For TiVSi4 (F222), the pressure is sought at which the lattice parameter a equals 4.6633 Å within a tolerance of 0.0030 Å. The calculations are done with PBE in VASP. The settings for which runs can be made are limited to 0, 1.5, 3 and 6 GPa. Values between or beyond these cannot be calculated.

The initial calculation at 0 GPa yields 4.6921 Å. The result so far is too high, and since pressure usually shortens the lattice parameters, the setting 1.5 GPa is the appropriate next step. It gives 4.6771 Å.

Drawing a straight line through the last two points puts the target near 2.9 GPa. The next run is therefore made at 3 GPa, the nearest available setting, and gives 4.6627 Å. The target is thus met within the tolerance, and the search concludes after three runs.